SnS (Pnma): biaxial strain in the (100) plane required for a target strain normal to the plane

Runs with rVV10 in Quantum ESPRESSO 7.5 are used to locate the biaxial strain in the (100) plane at which the strain normal to the plane of SnS (Pnma) equals 1.150 %, within 0.200 %. Runs can be set up at -2.4, -1.2, +1.2 and +2.4 %. Intermediate settings are not possible.

Initial setting −2.4 %. Result: 1.490 %. With the value too high, −1.2 % is taken next, since a crystal that is stretched in a plane usually gets thinner across it. Obtained: 0.736 %. −2.4 % and −1.2 % are adjacent settings. The target 1.150 % lies between their results, but neither is within tolerance. Closest: −2.4 %, with 1.490 %. Linear interpolation between the two reaches the target at about −1.9 %.